The task: find one of 9 films that contain arsenic whose electron affinity is 4.43 eV, within 0.02 eV. We calculate candidates one by one with optB86b-vdW in VASP. Before these calculations we relax all structures with PBEsol.

For each candidate, earlier calculations provide the band gap. We list these values below.

```
candidate             crystal structure                     film  band gap (eV)
AlInAs2(11-20)                      R3m                   12.5 Å          1.026
Al6AsP4N(100)                         –    8 Å, N at the surface          1.333
Al3AsP2(100)                          –   8 Å, As at the surface          1.306
GaInAsN(11-20)                     P3m1                    7.5 Å          0.554
AlTlAsP(11-20)                     P3m1                   10.3 Å          0.633
Ga2AsN(11-20)                      P3m1                    7.1 Å          0.588
Zn7Al7As2P5S7(11-20)                  –  13 Å, As at the surface          1.773
LiAsSe2(110)                       C2/m                    5.4 Å          0.431
Al6SbAsP4(100)                        –   8 Å, Sb at the surface          1.194
```

For films that contain arsenic, earlier results link the two properties: when the band gap is larger, the electron affinity is mostly smaller. We choose candidates with this in mind.

The search begins with LiAsSe2(110), at an electron affinity of 4.82 eV. The result lies above the target. The next candidate needs a larger band gap. We take Al6SbAsP4(100) (1.194 eV) and get 4.43 eV. This is within the tolerance of the target, and the search stops after two runs.